# Finding the biaxial strain in the (100) plane at which Al2GaP3 (I-4m2) reaches a given density

Search for the biaxial strain in the (100) plane that brings the density of Al2GaP3 (I-4m2) to 2.839 g/cm³, within 0.008 g/cm³, using rSCAN calculations in GPAW. Possible settings for the runs: -2, -1, 0, +1 and +2 % only.

Began at 0 % and got 2.924 g/cm³.

+1 % next, because the value is too high and stretching a crystal usually lowers its density. Result: 2.883 g/cm³.

A straight line through the last two runs reaches the target at about +2.1 %. Nearest available setting is +2 %, which gives 2.841 g/cm³.

Inside the tolerance, so search finished. Total: three runs.